Which of 13 films with (010) faces has a minimum direct gap of 2.7 eV, within 0.2 eV? I calculated the minimum direct gap for one candidate at a time, using r2SCAN+rVV10 in the unnamed plane-wave code. For each candidate, the mean nearest-neighbour distance is known from previous calculations:

| candidate | crystal structure | film | mean nearest-neighbour distance (Å) |
|---|---|---|---|
| KCSN(010) | Pbcm | 9.9 Å | 1.70 |
| ZrTi3O8(010) | Cmmm | 10.0 Å | 1.91 |
| Nb2O5(010) | Pmmn | 12.9 Å | 1.86 |
| MgZnO2(010) | Pmc2_1 | 22.4 Å | 1.94 |
| AlGa3PN3(010) | Cm | 6.7 Å | 1.92 |
| Sn3PbO8(010) | Cmmm | 10.4 Å | 2.03 |
| Si2N2O(010) | Cmc2_1 | 11.0 Å | 1.65 |
| HfSnO4(010) | Cmmm | 6.9 Å | 1.99 |
| HfO2(010) | Pnma | 4.9 Å | 2.00 |
| CoP2(010) | P2_1/c | 5.5 Å | 2.16 |
| FeAsSe(010) | P2_1/c | 5.8 Å | 2.28 |
| YSc2In2N5(010) | Imm2 | 6.9 Å | 2.27 |
| ScAl2InO6(010) | P2_1/c | 5.1 Å | 1.84 |

Among films with (010) faces, a larger mean nearest-neighbour distance has mostly gone with a smaller minimum direct gap in earlier results. That guided the choice here. I started with Sn3PbO8(010). Its minimum direct gap comes out as 0.7 eV. Below the target. KCSN(010) has a smaller mean nearest-neighbour distance, 1.70 Å, and gives 4.7 eV. The linear estimate from the last two results is a mean nearest-neighbour distance of about 1.86 Å. The closest remaining candidate is Nb2O5(010), at 1.86 Å, giving 2.7 eV. This crystal is the one being sought, so the search ends after three runs.